# Shear strain between [110] and [001] as a control on the mean nearest-neighbour distance of GaAs (zinc blende)

This search targets a mean nearest-neighbour distance of 2.459 Å, within 0.001 Å, for GaAs (zinc blende). The variable is the shear strain between [110] and [001], and PBE+D3 calculations in GPAW 26.7.0 supply each value. Runs are available at 0, +1.5, +3 and +4.5 % and at no other settings.

The first run, at 0 %, gives 2.480 Å. With the first run at the edge of the range and its value too high, every remaining candidate lies on one side. The search turns to +1.5 % and obtains 2.473 Å. The two most recent runs define a straight line that meets the target at about +4.5 %. The run at +4.5 %, the nearest available setting, gives 2.459 Å. The value now falls within the tolerance, which ends the search after three runs.